**Search among crystals that contain manganese for a given maximum zone-centre phonon frequency without LO shift**

Among 12 crystals that contain manganese, one with a maximum zone-centre phonon frequency without LO shift of 720 cm⁻¹, within 20 cm⁻¹, is sought. Each candidate gets its own MACE-MPA-0 calculation in MACE 0.3.16. From earlier calculations, volume per atom for each candidate is as follows.

```
candidate	structure	volume per atom (Å³)
NbMnO4	Cmmm	11.899
Mn2ZnCdS4	Pm	22.622
MnGeO3	R3c	10.581
MnNi9Pt2	P4/mmm	11.961
TiMnCu2S4	I-42m	19.578
MnPt5	Cmmm	15.348
V4Mn3PbO12	Im-3	10.949
Mn2N	P-31m	9.796
Ti2VMn2Zn3	Amm2	14.324
MnCdCoSi	P4mm	13.708
Mg2Mn3AlSe8	R-3m	23.074
Mn3Al5Ag2	P4/mmm	14.577
```

Guide for the choice: in earlier results for crystals that contain manganese, volume per atom and maximum zone-centre phonon frequency without LO shift mostly move in opposite directions, a larger volume per atom with a lower maximum zone-centre phonon frequency without LO shift.

The search begins with Mg2Mn3AlSe8, whose maximum zone-centre phonon frequency without LO shift is 300 cm⁻¹. That is below the target, so the next candidate should have a smaller volume per atom: NbMnO4, whose volume per atom is 11.899 Å³. It gives 721 cm⁻¹. The search ends here, with this crystal as the answer.